Here the pressure is varied until the calculated Fermi velocity of AlNi (CsCl type) lies within 0.01 ×10⁵ m/s of 7.32 ×10⁵ m/s. All runs use LDA in GPAW. Runs are possible only at the following settings: 0, 1.5, 3 and 4.5 GPa.

The first run, at 0 GPa, gives 7.24 ×10⁵ m/s. With the starting setting at the edge of what is available and its result below the target, the search can only proceed in one direction. It moves to 3 GPa, where the calculation returns 7.30 ×10⁵ m/s. Following a straight line through the previous two runs, the target should lie near 4.0 GPa. The nearest setting that can be used is 4.5 GPa, and it yields 7.32 ×10⁵ m/s. Since the result falls inside the tolerance, the search is complete after three runs.